The question is which of 8 crystals of space group Fd-3m has a Grüneisen parameter of 0.818 to within 0.040. The Grüneisen parameter is obtained candidate by candidate from r2SCAN calculations in VASP. We begin from the bulk moduli obtained in earlier calculations, shown for each candidate in the table that follows.

| candidate | bulk modulus (GPa) |
|---|---|
| SnS2 | 46 |
| NbW | 246 |
| Nb | 178 |
| VW | 258 |
| TaW | 260 |
| ZrS2 | 44 |
| TiS2 | 54 |
| HfS2 | 49 |

Since earlier results for crystals of space group Fd-3m show that a higher bulk modulus mostly comes with a larger Grüneisen parameter, we choose the next candidate with this in mind.

1. For the first candidate, SnS2, the calculation gives 0.772.
2. The value is too low. A higher bulk modulus should help, so we take TiS2, whose bulk modulus is 54 GPa, and obtain 1.389.
3. The value is too high. A lower bulk modulus should help, so we take HfS2, whose bulk modulus is 49 GPa, and obtain 0.810.

This crystal satisfies the target of 0.818, which ends the search.